# Screening crystals of space group P6_3mc for a target band gap

Calculations with PBE in Quantum ESPRESSO 7.5 were made one candidate at a time to find which of 10 crystals of space group P6_3mc had a band gap of 6.0 eV, with a tolerance of 0.1 eV. Previous calculations supplied the mean nearest-neighbour distance of all candidates, which are set out in the following table.

```
candidate  mean nearest-neighbour distance (Å)
Ga2InSb3                                  2.72
H4NF                                      1.16
Ba3AlPO7                                  1.87
Ba3GaPO7                                  1.89
TaC                                       2.09
Ba3BPO7                                   1.79
Cd4Te3Se                                  2.76
La7Ni3                                    2.88
YAgSn                                     2.91
SrGeO3                                    2.05
```

In choosing among the candidates, use was made of earlier results for crystals of space group P6_3mc: those with a larger mean nearest-neighbour distance had mostly shown a smaller band gap.

The first candidate was YAgSn, whose band gap came out at 0.0 eV.

The value lay below the target. The next candidate therefore had a smaller mean nearest-neighbour distance: H4NF, with 1.16 Å, which gave 5.9 eV.

With this, the crystal in question had been found, and the search concluded.